Candidates: 12 crystals of space group C2/m. Wanted: a formation energy of -0.836 eV/atom, tolerance 0.080 eV/atom. The formation energy is computed candidate by candidate with r2SCAN+D3(BJ) in the unnamed plane-wave code. The following table gives the mean nearest-neighbour distance of each candidate. All values come from earlier calculations.

```
candidate   mean nearest-neighbour distance (Å)
MgAs2O6                                   1.718
ZrZnO3                                    1.984
HfSn3Se2S6                                2.581
Li2VO2F                                   1.970
VSnS4                                     2.431
KHf2BiO6                                  2.082
Mg2V2O7                                   1.770
CaCu2Sn2                                  2.654
Zr3CN2                                    2.293
Lu3InN4                                   2.343
KSn2BiO6                                  2.078
Sc2S3                                     2.501
```

Among crystals of space group C2/m, a larger mean nearest-neighbour distance mostly goes with a higher formation energy. This is known from earlier results. The search uses it to pick candidates.

1. Candidate 1 is Zr3CN2. The calculated formation energy is -1.756 eV/atom.
2. The value is too low, so the search moves to a larger mean nearest-neighbour distance. CaCu2Sn2 has 2.654 Å, and its result is -0.345 eV/atom.
3. Linear estimate: mean nearest-neighbour distance about 2.528 Å. Closest left: Sc2S3, at 2.501 Å. Value: -2.251 eV/atom.
4. The two latest results on a straight line point to a mean nearest-neighbour distance near 2.615 Å. Of the remaining crystals, HfSn3Se2S6 is closest, with 2.581 Å. It gives -0.817 eV/atom.

The target was -0.836 eV/atom. This crystal meets it. No further candidates are needed.